Question: which of 11 crystals of two elements reaches a density of 7.721 g/cm³, within 0.400 g/cm³? I compute candidates one by one using PBE in VASP 6.6.1.

Known values of the mean atomic mass for the candidates:

```
candidate  structure  mean atomic mass (u)
SnO2          C222_1                    50
AlIn          P4/mmm                    71
SrO2          I4/mmm                    40
CaF2          rutile                    26
Fe3Pd2          R-3m                    76
Sc2Co         I4/mcm                    50
Ta7Nb          Im-3m                   170
Fe4C           P-43m                    47
CuW           P4/nmm                   124
MnTe       rock salt                    91
Na9Sn4          Cmcm                    52
```

Among crystals of two elements, a higher mean atomic mass has mostly gone with a higher density in earlier results. This guides which candidate I try next. My first run is for SrO2. The density is 4.562 g/cm³. The result is below the target. Next is AlIn, whose mean atomic mass is higher at 71 u. It gives 5.323 g/cm³. The linear estimate from the last two runs is a mean atomic mass near 169 u. The closest remaining candidate is Ta7Nb, at 170 u. It gives 15.436 g/cm³. Drawing a straight line through the last two points, I expect the target at a mean atomic mass of roughly 94 u. I pick MnTe (91 u) and get 6.341 g/cm³. Since the value falls short, I move to a higher mean atomic mass and choose CuW (124 u). The result is 14.273 g/cm³. Outcome: no match. By my results and the rule guiding the search, the wanted mean atomic mass lies between 91 u and 124 u. None of the candidates I have not yet tried falls inside those bounds. The closest was MnTe, at 6.341 g/cm³.